## Selecting among films that contain gallium by ionisation energy

The aim here is to find which of 11 films that contain gallium has an ionisation energy of 4.666 eV within 0.090 eV, calculating the ionisation energy with PBE in GPAW 26.7.0 for one candidate at a time. Before these calculations, all structures were relaxed with PBEsol. Earlier calculations give the band gap of every candidate, and these values are collected in the following table.

| candidate | crystal structure | film | band gap (eV) |
|---|---|---|---|
| Ga5As2P3(110) | – | 10 Å, As at the surface | 0.86 |
| Al3Ga2As2P3(010) | Cm | 7.8 Å | 1.20 |
| GaInS3(10-10) | R32 | 5.5 Å | 1.99 |
| GaInAs2(100) | Pmn2_1 | 4.2 Å | 1.64 |
| Al4Ga3In2N9(010) | – | 14 Å, In at the surface | 0.33 |
| Ga2BiSb(110) | – | 9 Å, Sb at the surface | 0.36 |
| GaIn2AsP2(11-20) | P3m1 | 8.2 Å | 1.23 |
| GaTlAsP(11-20) | P3m1 | 4.1 Å | 1.68 |
| Ba9Al2GaN9(0001) | – | 8 Å, Al at the surface | 0.63 |
| ScGa2InO6(10-10) | P-3m1 | 11.5 Å | 1.89 |
| GaN(110) | zinc blende | 14.6 Å | 1.68 |

Among films that contain gallium, a larger band gap has mostly gone along with a higher ionisation energy in earlier results, which served as a guide in this search.

The first candidate is GaIn2AsP2(11-20), whose ionisation energy comes out as 5.128 eV.

To bring the value down, the search moves to a smaller band gap and takes Ga5As2P3(110) (0.86 eV), which gives 4.945 eV.

Being too high, the result leads to Ba9Al2GaN9(0001), a candidate with a smaller band gap of 0.63 eV. Its calculation gives 2.876 eV.

No untried candidate lies in the range where the search now points. The results so far, read together with the guiding rule, indicate a band gap between 0.63 eV and 0.86 eV for the wanted crystal, and every candidate not yet computed lies outside it. The search therefore concludes here, with Ga5As2P3(110) at 4.945 eV as the closest result.